We search 12 crystals that contain germanium for a density of 5.81 g/cm³ within 0.10 g/cm³, computing one candidate at a time with PBE in the unnamed plane-wave code.

Here is the known mean atomic mass of each candidate.

```json
[
  {"candidate": "SiGe7 (P6_3mc)", "mean atomic mass (u)": 67.1},
  {"candidate": "Ge2Sb (F-43m)", "mean atomic mass (u)": 89.0},
  {"candidate": "Ga2GeTeSe (Cmmm)", "mean atomic mass (u)": 83.7},
  {"candidate": "TaGe2 (fluorite)", "mean atomic mass (u)": 108.7},
  {"candidate": "Ti3TaGe8 (C222)", "mean atomic mass (u)": 75.5},
  {"candidate": "PdGe2 (cubic Laves)", "mean atomic mass (u)": 83.9},
  {"candidate": "Ge9Sn5C6 (P1)", "mean atomic mass (u)": 66.0},
  {"candidate": "K3Ge (Fm-3m)", "mean atomic mass (u)": 47.5},
  {"candidate": "Ti2RuGe5 (Pmmm)", "mean atomic mass (u)": 70.0},
  {"candidate": "Si3Ge2 (P-6m2)", "mean atomic mass (u)": 45.9},
  {"candidate": "WGe5 (P4/mmm)", "mean atomic mass (u)": 91.2},
  {"candidate": "NiPdGe6 (Fm-3m)", "mean atomic mass (u)": 75.1}
]
```

The choice follows a trend from earlier results for crystals that contain germanium. Where the mean atomic mass is higher, the density is mostly higher as well.

The search begins with NiPdGe6. The calculation yields a density of 7.25 g/cm³. Since the value exceeds the target, Ge9Sn5C6 comes next, with a lower mean atomic mass of 66.0 u. It gives 5.88 g/cm³. That matches the target of 5.81 g/cm³, and the search ends after two runs.